### A formation energy to order: picking from crystals of space group Immm

Which of 16 crystals of space group Immm has a formation energy of -1.61 eV/atom, within 0.10 eV/atom? To find out, the formation energy is calculated with r2SCAN in GPAW 26.7.0, one candidate at a time.

The table shows the volume per atom for every candidate, taken from earlier calculations.

| candidate | volume per atom (Å³) |
|---|---|
| Nb3RuO8 | 11.5 |
| NiAg2 | 14.9 |
| TiGe2 | 15.9 |
| Ag2Mo | 16.7 |
| CuAu3Sn2 | 19.4 |
| Pt2Mo | 15.2 |
| HfSi2GeO8 | 9.4 |
| TaNb2P3 | 16.3 |
| GaIn2Te2Se | 26.9 |
| ZrTi3O8 | 11.0 |
| VPt2 | 14.5 |
| Hf3BN2 | 12.4 |
| SiGeSn2O8 | 10.2 |
| Ge2PbS3 | 22.0 |
| ZrTa2C3 | 11.7 |
| Zr3SiO8 | 11.5 |

A pattern from earlier results for crystals of space group Immm helps here: those whose volume per atom is larger mostly have a formation energy that is higher. We begin with Zr3SiO8. Its formation energy comes out as -3.37 eV/atom. The value is below the target, so the next choice is Ag2Mo, with a larger volume per atom of 16.7 Å³, and it gives 0.65 eV/atom. If the last two results are joined by a straight line, the target falls at a volume per atom of roughly 13.8 Å³. Of the remaining crystals, VPt2 (14.5 Å³) is nearest, and it yields -0.58 eV/atom. A straight line through the last two results puts the target at a volume per atom of about 12.7 Å³. Of the crystals left, Hf3BN2 comes nearest, at 12.4 Å³, and gives -1.57 eV/atom. That matches the target of -1.61 eV/atom within the tolerance, so the search ends with this crystal.